# Effect of strain along [001] under uniaxial stress on the volume per atom of PtIrWMo (Pmm2)

Sought here is the strain along [001] under uniaxial stress at which PtIrWMo (Pmm2) attains a volume per atom of 15.104 Å³, within 0.020 Å³, as calculated with r2SCAN in GPAW 26.7.0. At present, runs can be set up at -2, -1, 0, +1 and +2 % only.

Starting at 0 %, the calculation yields 15.021 Å³.

Because stretching a crystal usually gives it more volume, a value that is too low calls for a move toward +2 %. The run there gives 15.183 Å³.

The last two runs, joined by a straight line, point to about +1.0 %. Taking the nearest setting, +1 %, gives 15.102 Å³.

Since the result falls within the tolerance of the target, the search ends.